Finding the biaxial strain in the (001) plane at which MnFeNi3Pd3 (Amm2) reaches a target maximum atomic spin moment

The aim was to find the biaxial strain in the (001) plane that brings the maximum atomic spin moment of MnFeNi3Pd3 (Amm2) to 3.56 μB, within a tolerance of 0.01 μB, on the basis of PBEsol calculations carried out in SIESTA 5.4.2. Runs can be carried out only at -1.5, 0, +1.5 and +3 %, with no intermediate settings.

At +1.5 %, the initial run returns 3.54 μB. As the value falls short of the target and one run alone gives no indication of direction, we tried 0 % next and obtained 3.51 μB. The linear estimate based on the last two runs is about +2.5 %, and the closest setting that can be used, +3 %, gives 3.56 μB. With this result inside the tolerance, the search stops, having taken three runs in total.

The following table gathers the complete set of runs from the preceding discussion, ordered as they were made.

```
strain (%)  max. spin moment of an atom (μB)
1.5                                     3.54
0                                       3.51
3                                       3.56
```